Which of the crystals that contain boron has the required longitudinal speed of sound

The task is to find which of 11 crystals that contain boron has a longitudinal speed of sound of 9.68 km/s, within 0.20 km/s. The longitudinal speed of sound is computed with MACE-MPA-0 in MACE, one candidate at a time.

The table below gives the known mean atomic mass of each candidate.

```
candidate   structure  mean atomic mass (u)
InBSb2           P3m1                    92
GaFe2B2          Cmmm                    41
AgGeBO4           I-4                    36
CoNi2PtB2        Fmm2                    66
AlGaB4N6           Pm                    19
ZrVB4            Immm                    31
TiNi5Si2B        Amm2                    45
Mn2SiB         Pmn2_1                    37
AlB2PN2          P3m1                    18
AgSnBO4           I-4                    43
Al3BSb2As2       Amm2                    61
```

Earlier results for crystals that contain boron show that those with a higher mean atomic mass mostly have a lower longitudinal speed of sound. We use this to guide the choice of the next candidate.

1. We start with AlGaB4N6. It gives 10.81 km/s.
2. To bring the value down toward the target, we try a higher mean atomic mass. AgGeBO4, at 36 u, gives 5.67 km/s.
3. Since the value is too low, the next choice is ZrVB4, whose mean atomic mass of 31 u is lower. It yields 9.55 km/s.

This crystal falls within the tolerance of the target, so the search ends with it.